## Finding the biaxial strain in the (001) plane at which WO3 (P2_1/c) reaches a target minimum direct gap

For WO3 (P2_1/c), where does the minimum direct gap hit 1.472 eV, to within 0.010 eV, as we vary the biaxial strain in the (001) plane? We find out with PBEsol in VASP 6.6.1. Keep in mind, though, that runs are possible at -0.75, 0, +0.75 and +1.5 % and nowhere in between.

First we try 0 %. That gives 1.707 eV.

We're too high, and we need a second point to see the trend, so we run at -0.75 %. The result is 1.817 eV.

Drawing a straight line through the last two points puts the target near +1.60 %, so we go to +1.5 %, the closest available setting, and get 1.478 eV.

That is close enough, and with three runs made the search is finished.

If you want the whole sequence at a glance, every run so far is in the table below, in the order it was made.

| strain (%) | minimum direct gap (eV) |
|---|---|
| 0 | 1.707 |
| -0.75 | 1.817 |
| 1.5 | 1.478 |